The task is to find the strain along [0001] under uniaxial stress at which the density of Zn2SiGeSe6 (R3) reaches 5.39 g/cm³, within 0.01 g/cm³. We answer this with r2SCAN+D3(BJ) calculations in the unnamed code. Runs can only be done at the following settings: -1.5, -0.75, 0, +0.75 and +1.5 %.

The first run, at 0 %, gives 5.36 g/cm³. It helps to remember that stretching a crystal usually lowers its density. Our value is too low, so −1.5 % is the next setting on the right side, and it gives 5.43 g/cm³. Drawing a straight line through the last two results, the target lies near −0.64 %. The nearest available setting, −0.75 %, gives 5.40 g/cm³. This value is close enough to the target, and we stop after three runs.